Matching a target band gap within a set of crystals that contain tin

Objective: one of 13 crystals that contain tin with a band gap of 0.76 eV, to within 0.04 eV. Method: PBE+D3 in GPAW, one candidate per run. The calculations used structures relaxed at the PBE level.

The following table lists the known mean atomic mass of each candidate.

<table>
<tr><th>candidate</th><th>structure</th><th>mean atomic mass (u)</th></tr>
<tr><td>Ag3Sn</td><td>Pmmn</td><td>110.6</td></tr>
<tr><td>Si2GeSn3Se12</td><td>P1</td><td>79.6</td></tr>
<tr><td>ZnSn2O5</td><td>Cmcm</td><td>47.8</td></tr>
<tr><td>ZnIn2SnO6</td><td>P-6m2</td><td>51.0</td></tr>
<tr><td>Sn2SeS3</td><td>Ima2</td><td>68.8</td></tr>
<tr><td>SiGeSn4C4</td><td>I-4</td><td>62.4</td></tr>
<tr><td>Si3GeSn2N8</td><td>Pm</td><td>36.2</td></tr>
<tr><td>Ba3SiGe2Sn3</td><td>R32</td><td>104.6</td></tr>
<tr><td>SiGeSn2C2N8</td><td>Pm</td><td>33.9</td></tr>
<tr><td>SiGeSn2O8</td><td>P2/m</td><td>38.8</td></tr>
<tr><td>Sn2TeS3</td><td>Ima2</td><td>76.9</td></tr>
<tr><td>Si2GeSn2CN8</td><td>Pm</td><td>35.0</td></tr>
<tr><td>Sn3P4</td><td>P6_3/m</td><td>68.6</td></tr>
</table>

The selection is guided by earlier results for crystals that contain tin: in these, the band gap mostly falls as the mean atomic mass rises. The first calculation, for Ag3Sn, yields 0.00 eV. The last value lies below the target. Moving to a lower mean atomic mass, Sn2TeS3 (76.9 u) is calculated, and 0.00 eV is obtained. The value falls short of the target. SiGeSn2O8, whose mean atomic mass is lower at 38.8 u, is calculated next. It gives 0.93 eV. A straight line through the last two results places the target at a mean atomic mass of about 45.8 u. The closest remaining candidate is ZnSn2O5 (47.8 u), which gives 0.74 eV. As this result lies within tolerance of the target value, this crystal is the one sought.